The task was to set the pressure so that NaLiICl (R3m) had a mean nearest-neighbour distance of 2.798 Å, within 0.004 Å. Calculations with CHGNet 0.3.0 in the chgnet package answered it. We could run the calculations at 0, 0.5, 1 and 2 GPa and at no other settings.

The search began at 0 GPa, which gave 2.820 Å.

The current value was too high. The next step followed from the fact that pressure usually brings the atoms closer together. We chose 0.5 GPa. It gave 2.796 Å.

The result was close enough to the target of 2.798 Å. The search ended after two runs.

By interpolation, exactly 2.798 Å corresponded to about 0.458 GPa.